# Search of crystals of the CsCl type by density

Among 8 crystals of the CsCl type, which one has a density of 10.3 g/cm³, within 0.2 g/cm³? Calculations with RPBE in Quantum ESPRESSO check one candidate at a time. The table below gives the known mean atomic mass of each candidate.

| candidate | mean atomic mass (u) |
|---|---|
| GaIr | 130.97 |
| CoRu | 80.00 |
| AlRh | 64.95 |
| FeCo | 57.39 |
| ZnAu | 131.18 |
| InRh | 108.86 |
| MnCo | 56.94 |
| MgRh | 63.61 |

The rule for crystals of the CsCl type is simple. A higher mean atomic mass mostly comes with a higher density. So mean atomic mass guides the search. First candidate: GaIr. Result: 15.0 g/cm³. Too high. Next is CoRu, whose mean atomic mass is lower (80.00 u). The result is 10.4 g/cm³. The result meets 10.3 g/cm³. This is the crystal we sought, found after two runs.